A crystal with a chosen formation energy among crystals of four elements

I ask which of 11 crystals of four elements has a formation energy of -1.487 eV/atom, within 0.090 eV/atom, and calculate the formation energy for one candidate at a time with PBEsol in VASP.

The volume per atom of each candidate is known from earlier calculations and is listed below.

| candidate | structure | volume per atom (Å³) |
|---|---|---|
| BaNi2As2O8 | R-3 | 12.721 |
| MnCu2SnSe4 | I-42m | 22.913 |
| YScAl2As4 | I4/mmm | 20.540 |
| Al2In3SbAs4 | Cm | 27.158 |
| BaSrFeH6 | F-43m | 12.166 |
| ZrTiZn2O6 | R3 | 11.362 |
| Mg2CdCu3As4 | P-42m | 19.876 |
| Cs3Rb2I3Br2 | I4/mmm | 49.516 |
| TiNbPb2O6 | R3m | 12.641 |
| Al3InAs2P2 | P3m1 | 22.837 |
| RbInPbP2 | P-4m2 | 35.888 |

Among crystals of four elements, a larger volume per atom has mostly gone with a higher formation energy in earlier results. I let this guide which candidate to try.

RbInPbP2 comes first and gives -0.043 eV/atom.

The value exceeds the target. Next comes Mg2CdCu3As4, with a smaller volume per atom of 19.876 Å³, and it gives -0.051 eV/atom.

Since the result lies above the target, I choose a candidate with a smaller volume per atom. It is ZrTiZn2O6 (11.362 Å³), and the result is -2.528 eV/atom.

A straight line through the last two results puts the target at a volume per atom of about 14.940 Å³. Of the candidates left, BaNi2As2O8 comes nearest with 12.721 Å³, and it gives -1.499 eV/atom.

So this is the crystal the search was meant to find.